Which of the films that contain tellurium has the required electron affinity

The aim is to find, among 8 films that contain tellurium, one with an electron affinity of 3.028 eV to within 0.030 eV. Each candidate was calculated in turn with PBE+D3 in SIESTA 5.4.2.

Earlier calculations give the band gap of each candidate:

```
candidate        crystal structure                     film  band gap (eV)
Zn3Te2S(10-10)                   –   11 Å, S at the surface           1.63
ZnCdTeSe(11-20)                R3m                    6.4 Å           1.64
ZnTe(11-20)               wurtzite                    8.7 Å           2.31
MgZnTe2(11-20)                P3m1                    4.4 Å           3.06
ZnHg2Te3(010)                 Imm2                   13.8 Å           0.92
Mg2Zn3Te5(010)                 R3m                    6.6 Å           2.25
Zn3Te2Se(10-10)                  –  11 Å, Se at the surface           1.79
CdHgTeS(11-20)                 R3m                    4.4 Å           1.82
```

Among earlier results for films that contain tellurium, those with a larger band gap mostly have a smaller electron affinity, which guides the choice here.

The first candidate is ZnCdTeSe(11-20), with an electron affinity of 3.776 eV. The value is too high, so the next candidate, ZnTe(11-20), has a larger band gap (2.31 eV). It yields 3.014 eV. This crystal matches the target of 3.028 eV, and the search stops.